## Biaxial strain in its plane needed for a given mean nearest-neighbour distance in BN (single layer)

For BN (single layer), the aim is to locate the biaxial strain in its plane at which the mean nearest-neighbour distance equals 1.4717 Å within 0.0020 Å. The runs below were done with non-SCC DFTB+LJ in DFTB+. For this question the available runs cover -1.5, -0.75, 0, +0.75 and +1.5 % only.

The search begins at +0.75 %, where the result is 1.4670 Å.

So far the result is too low. It is known that stretching a crystal usually moves its atoms apart, so +1.5 % is the natural next step, and it gives 1.4779 Å. This search does not end in a match. The results for the neighbouring settings +0.75 % and +1.5 % lie on either side of the target of 1.4717 Å, each outside the tolerance. The nearer is +0.75 % at 1.4670 Å. By linear interpolation, the target corresponds to about +1.07 %.